Screening of crystals of four elements by mean nearest-neighbour distance

Which of 12 crystals of four elements has a mean nearest-neighbour distance of 2.1514 Å, within 0.0300 Å? The mean nearest-neighbour distance is calculated for one candidate at a time, with PET-OMAD-S in UPET.

Known values of the mean atomic mass for the candidates are given in the following table.

| candidate | structure | mean atomic mass (u) |
|---|---|---|
| Al6SbAs3P2 | Cm | 47.53 |
| Li2PbPN | P4/mmm | 53.21 |
| Ti2Nb3CN4 | Immm | 44.25 |
| MgCd5Te3Se3 | P3m1 | 100.51 |
| ZrHf3CN3 | Amm2 | 85.09 |
| ScAl2Ga2N5 | R3m | 30.84 |
| MgZnCd2O4 | Cm | 47.31 |
| VW3Si6Ge2 | C2/m | 76.35 |
| CsSn2PCl6 | P4/mmm | 61.40 |
| Mg2ZnCd4Se7 | R3m | 79.74 |
| TiVCN | R3m | 31.21 |
| In3Ag3SnSb | Pm | 113.57 |

Among crystals of four elements, a higher mean atomic mass has mostly been found together with a larger mean nearest-neighbour distance in earlier results, and the selection was guided accordingly. The calculation for the first candidate, MgCd5Te3Se3, yields 2.6932 Å. Since the value is too high, a candidate with a lower mean atomic mass is chosen. Li2PbPN (53.21 u) gives 2.2502 Å. A straight line through the last two results puts the target at a mean atomic mass of about 42.66 u. Of the remaining candidates, Ti2Nb3CN4 comes closest (44.25 u), and it gives 2.1435 Å. The target 2.1514 Å is thereby met, so this crystal was taken as the one looked for.